We have 9 crystals of space group Pa-3 that contain oxygen and want one with a formation energy of -0.984 eV/atom, give or take 0.020 eV/atom. The formation energy is obtained from PBE calculations in VASP 6.6.1, for one candidate after another. As a guide, the following table lists the mean atomic mass of each candidate, which is known beforehand.

| candidate | mean atomic mass (u) |
|---|---|
| SnSe2O6 | 41.41 |
| SnS2O6 | 30.98 |
| SnO2 | 50.24 |
| GeO2 | 34.88 |
| RuO2 | 44.36 |
| GaHO2 | 25.68 |
| SnTe2O6 | 52.21 |
| TiO2 | 26.62 |
| IrO2 | 74.74 |

In earlier results for crystals of space group Pa-3 that contain oxygen, candidates with a higher mean atomic mass have mostly had a higher formation energy, which points the search in a useful direction.

The first candidate is SnS2O6, with a formation energy of -1.251 eV/atom.

Too low. The next candidate, GeO2, has a higher mean atomic mass (34.88 u) and gives -1.392 eV/atom.

This is a step in the wrong direction: GeO2 departs from the target despite the rule of thumb. So the mean atomic mass does not decide everything, and we carry on. To bring the value up, we pick SnSe2O6, whose mean atomic mass of 41.41 u is higher. This yields -1.055 eV/atom.

A straight line through the last two results puts the target at a mean atomic mass of about 42.79 u. Of the candidates left, RuO2 comes nearest (44.36 u), and it gives -0.979 eV/atom.

Since the result lies within the tolerance, this is the crystal sought and no further candidates need checking.